### Searching crystals that contain silicon for a wanted value of maximum zone-centre phonon frequency without LO shift

The exercise asked which of 13 crystals that contain silicon had a maximum zone-centre phonon frequency without LO shift of 1059 cm⁻¹, within 30 cm⁻¹. The maximum zone-centre phonon frequency without LO shift was calculated with SevenNet-0 in SevenNet 0.13.0, one candidate at a time. The table below listed the candidates with their mean atomic mass, which was known before the search began.

```
candidate              mean atomic mass (u)
TiCoNiSi6 (P3m1)                      37.11
Hf2VRu3Si3 (Amm2)                     88.38
Co3PdSiGe (Pm)                        63.99
Si5Ge2Pb (R3m)                        61.61
Lu3Si5N9O (Pbcm)                      44.86
Zr4Pt3RuSi4 (Pm)                      96.96
TaNiSi (half-Heusler)                 89.24
SiGe11 (P3m1)                         68.92
Si3Ge (Pmn2_1)                        39.22
WMoSi4 (Imma)                         65.36
Y2Si3As4O3 (P-42_1m)                  50.81
Al3Si5N9O (Pbcm)                      20.19
HfIrSi2 (Pmn2_1)                     106.72
```

For crystals that contain silicon, earlier results indicated that a higher mean atomic mass mostly went with a lower maximum zone-centre phonon frequency without LO shift. We used this to choose among the candidates.

Starting with TaNiSi, we found a maximum zone-centre phonon frequency without LO shift of 264 cm⁻¹. The last value fell short of the target, so Al3Si5N9O, with its lower mean atomic mass of 20.19 u, was calculated next, giving 1248 cm⁻¹. The linear estimate from the last two runs was a mean atomic mass of about 33.45 u. Among the crystals left, TiCoNiSi6, at 37.11 u, was nearest, and its calculation gave 419 cm⁻¹. The search was closed after three runs. Based on what had been computed and on the rule that steered the choice of candidates, a mean atomic mass between 20.19 u and 37.11 u was expected for the wanted crystal. No untried candidate fell between those bounds. The result nearest to the goal was 1248 cm⁻¹, obtained for Al3Si5N9O.